# Search among crystals of space group P-4m2 for a target minimum direct gap

A minimum direct gap of 2.99 eV, to within 0.10 eV, is the aim of a search among 14 crystals of space group P-4m2. Candidates are calculated one at a time with r2SCAN in VASP. All calculations were performed on structures relaxed with PBE. The table below gives the mean atomic mass, which is known beforehand for each candidate.

| candidate | mean atomic mass (u) |
|---|---|
| HgCdTe2 | 142.05 |
| ZrHfO4 | 55.62 |
| Zr2HfTiS8 | 55.44 |
| Cd2SeS | 83.96 |
| AlGa2InSb4 | 96.04 |
| KLiHfN2 | 50.51 |
| Cu3Ag3N2 | 67.78 |
| Cs2Sn2I3Cl3 | 99.03 |
| ZrHfTi2O8 | 41.12 |
| Zr2HfTiSe8 | 86.71 |
| GeSnO4 | 42.56 |
| Hf3SnO8 | 65.18 |
| Zr2HfTiO8 | 44.73 |
| ZrGeO4 | 37.98 |

For crystals of space group P-4m2, a higher mean atomic mass has mostly been found together with a smaller minimum direct gap. The next candidate is chosen on this basis.

For ZrHfO4, taken first, the minimum direct gap is found to be 4.87 eV. The result exceeds the target, and a candidate with a higher mean atomic mass is therefore chosen, namely AlGa2InSb4 (96.04 u). It yields 0.23 eV. Linear estimation from the last two results gives a mean atomic mass of about 72.00 u. The nearest remaining candidate, Cu3Ag3N2 (67.78 u), is calculated and gives 0.73 eV. Too low a value is obtained, so the search moves to a lower mean atomic mass. For Hf3SnO8, with 65.18 u, the result is 2.98 eV. The crystal sought is thus found after four runs.